The question addressed here is which pressure gives Zn3Cd2Te4Se (R3m) a mean nearest-neighbour distance of 2.601 Å, to within 0.002 Å. Runs are carried out with PET-MAD-S 1.6+D3(BJ) in UPET. Calculations can be run only at the following settings: 0, 0.5, 1, 1.5 and 2 GPa.

At 0 GPa, the starting point, the result is 2.634 Å. The value so far is too high. Since pressure usually brings the atoms closer together, the next setting lies on the side this indicates, and 1 GPa gives 2.617 Å. The last two points, joined by a straight line, meet the target at around 1.94 GPa. Taking the nearest available setting, 2 GPa, the result is 2.601 Å. The target is reached to within tolerance, and the search ends.